**Hunting for a particular electron affinity among single layers**

Calculations with rSCAN in VASP 6.6.1, made one candidate at a time, are used to find which of 17 single layers reaches an electron affinity of 2.90 eV, within 0.20 eV.

Here are the candidates alongside their band gap, as found in earlier calculations.

```
candidate,band gap (eV)
MoSe2,1.53
InTe,1.80
GaTe,1.76
ZrTe2,0.75
ZnCl2,5.36
Mg2Br3Cl,4.24
GaS,2.79
PtTe2,0.84
GaSe,2.38
AlB3N4,4.59
Cd2AsI,0.56
TiS2,0.34
WSe2,1.64
BN,5.21
SnSeS,1.20
WTe2,1.12
WMoSe2S2,1.68
```

The choice is guided by what earlier results show for single layers: those with a larger band gap mostly have a smaller electron affinity. The search opens with GaS, and the result is 3.70 eV. The last result is too high. Going to a larger band gap means Mg2Br3Cl, with 4.24 eV, and its result is 2.85 eV. That settles it: this is the crystal that meets the target of 2.90 eV.